We search among 10 crystals of space group P6_3/mmc that contain oxygen for one with a minimum direct gap of 2.605 eV within 0.040 eV, computing one candidate after the other with PBEsol in the unnamed code. The table below lists the formation energy for each candidate, taken from earlier calculations.

```
candidate,formation energy (eV/atom)
AlInCd2O5,-1.71
AlInO3,-2.34
ScAuO2,-2.26
NaLiO2,-1.11
Mg2AlInO5,-2.51
Ba3BPO3,-2.32
Ca3BPO3,-2.42
LuAuO2,-2.22
Sr3BPO3,-2.39
YAgO2,-2.31
```

For crystals of space group P6_3/mmc that contain oxygen, earlier results link a higher formation energy mostly to a smaller minimum direct gap. We pick candidates with this in mind.

The first candidate is ScAuO2, and its minimum direct gap comes out as 1.896 eV.

Too low, so we turn to a lower formation energy and pick Mg2AlInO5 (−2.51 eV/atom). The result is 2.610 eV.

With this the target 2.605 eV is reached, and this crystal is our answer. The search uses two runs.